At what pressure does Fe2Co3Au3 (Pmmm) have a lattice parameter c of 7.396 Å, within 0.009 Å? EAM runs in LAMMPS are used to find out. Runs are possible only at 0, 4, 8 and 16 GPa.

The first run, at 0 GPa, gives 7.581 Å. Current value: too high. It is known that pressure usually shortens the lattice parameters. Accordingly, 4 GPa comes next and gives 7.527 Å.

A straight line through the last two runs reaches the target near 13.7 GPa. The nearest available setting is 16 GPa, which gives 7.400 Å. This lies within the tolerance. Done in three runs.

Below, each run from the text above appears in sequence.

```
pressure (GPa)	c (Å)
0	7.581
4	7.527
16	7.400
```